# Crystals that contain carbon screened for a given Young's modulus

Calculations with PET-OMat-S in UPET were run one candidate at a time to find which of 10 crystals that contain carbon had a Young's modulus of 158.70 GPa, within 10.00 GPa.

The table below gives the formation energy for each candidate, taken from calculations made earlier.

```
candidate	formation energy (eV/atom)
Si3GeSn2C4 (P3m1)	0.4630
Ta2WCN2 (Pm)	-0.6217
Zr3HfC4 (Pm-3m)	-0.9364
ZrHfC (Pmn2_1)	-0.6463
MgSb2C2 (P-3m1)	0.6166
Hf7CN6 (R-3m)	-1.7099
Ge4SnC (Cm)	0.4361
Lu2Sc6CN (Fm-3m)	-0.3477
Rb3Ag2AuC6N6 (P-1)	-0.1336
Si9C (Imm2)	0.1059
```

The choice of the next candidate followed earlier results for crystals that contain carbon, in which a higher formation energy was mostly accompanied by a lower Young's modulus.

1. We started with Hf7CN6, which gave 362.69 GPa.
2. Because the last result was too high, ZrHfC, with a higher formation energy of -0.6463 eV/atom, was calculated next and gave 235.48 GPa.
3. A straight line through the last two results put the target at a formation energy of about -0.0043 eV/atom. Of the candidates left, Si9C came nearest, at 0.1059 eV/atom, and it gave 162.34 GPa.

This was the crystal we had been looking for, and the search ended there.